To find the biaxial strain in its plane that brings the minimum direct gap of WS2 (single layer) to 1.74 eV (within 0.03 eV), I ran a series of PW91 calculations with FLEUR. The crystal structures were relaxed beforehand with PBE, not with the method used for these values. Only the following settings are available for the runs: 0, +1, +2 and +3 %.

At 0 % the result is 1.82 eV. Too high on the first try, and that try was already at one end of the range. So the remaining candidates all lie on one side, and the next run uses +2 %, giving 1.57 eV. Drawing a straight line through the last two points puts the target near +0.6 %. The closest setting I can use is +1 %, and it gives 1.69 eV. No setting hits the target. The neighbouring settings 0 % and +1 % give results on either side of 1.74 eV, but neither is within the tolerance. The closer one is +1 %, with 1.69 eV. A straight line between the two results reaches 1.74 eV at about +0.6 %.